# Matching a set volume per atom within crystals that contain oxygen

For 12 crystals that contain oxygen, the question is which one has a volume per atom of 11.898 Å³, give or take 0.400 Å³. The volume per atom of each candidate is calculated in turn with HSE06 in VASP.

Below, each candidate is shown with its mean atomic mass, which is available in advance.

| candidate | mean atomic mass (u) |
|---|---|
| VInO4 (I4_1/a) | 38.29 |
| SiPb6O8 (F-43m) | 93.29 |
| NaFeAs2O6 (R3) | 32.47 |
| Li3NbO4 (I-43m) | 22.22 |
| ZnBeO2 (I-42d) | 26.60 |
| VInO4 (P2/c) | 38.29 |
| ZrGeO4 (I4_1/a) | 37.98 |
| LaYGa2O6 (R32) | 46.33 |
| KGaO2 (R-3m) | 35.20 |
| LaSO (Cmce) | 62.32 |
| Ta2ZnO6 (P4_2/mnm) | 58.14 |
| YGaO3 (cubic perovskite) | 41.33 |

Among crystals that contain oxygen, a higher mean atomic mass has mostly gone with a larger volume per atom in earlier results, and the search uses this as a guide.

For YGaO3, the first candidate, the result is 10.911 Å³. Since the value is below the target, a candidate with a higher mean atomic mass is chosen: LaYGa2O6, at 46.33 u. Its result is 11.391 Å³. A straight line through the last two results puts the target at a mean atomic mass of about 51.61 u. Of the remaining candidates, Ta2ZnO6 comes nearest (58.14 u), and it gives 11.517 Å³. This crystal is the one that was looked for, found after three runs.